Finding the biaxial strain in the (0001) plane that gives BeSe (wurtzite) the wanted maximum zone-centre phonon frequency without LO shift

Problem: at which biaxial strain in the (0001) plane does the maximum zone-centre phonon frequency without LO shift of BeSe (wurtzite) reach 575.3 cm⁻¹, to within 2.0 cm⁻¹? We answer this with PBEsol calculations in VASP. Keep in mind that calculations are available only at -3, -1.5, 0, +1.5 and +3 %, so the answer has to be one of these settings.

A first run at 0 % gives 562.9 cm⁻¹. Too low. To learn which direction helps, we make a second run at -3 % and obtain 586.9 cm⁻¹. A straight line through the last two runs reaches the target at about -1.5 %. The nearest available setting is -1.5 %, which gives 574.1 cm⁻¹. That is close enough to the target of 575.3 cm⁻¹, and the search ends after three runs.